We seek the shear strain between [001] and [110] at which MgO (rock salt) has a minimum direct gap of 4.52 eV, to within 0.01 eV, and determine it with LDA calculations in ABINIT 10.8.3. The structures used here are not relaxed with the present method but had been relaxed earlier with PBEsol. We are restricted to the settings 0, +1.12, +2.25 and +3.38 %, since these are the only ones for which calculations can be run.

The search starts at 0 %, where the calculation gives 4.66 eV.

The first run used a setting at one end of the available range, and its value came out too high. Only the settings on one side of it therefore remain, and the next is +2.25 %, which gives 4.57 eV.

A linear estimate from the last two runs places the target near +3.5 %. We take the nearest available setting, +3.38 %, and obtain 4.52 eV.

With this result inside the tolerance, the search is complete. It took three runs.

For reference, the runs are gathered below in the sequence in which they were performed.

| strain (%) | minimum direct gap (eV) |
|---|---|
| 0 | 4.66 |
| 2.25 | 4.57 |
| 3.38 | 4.52 |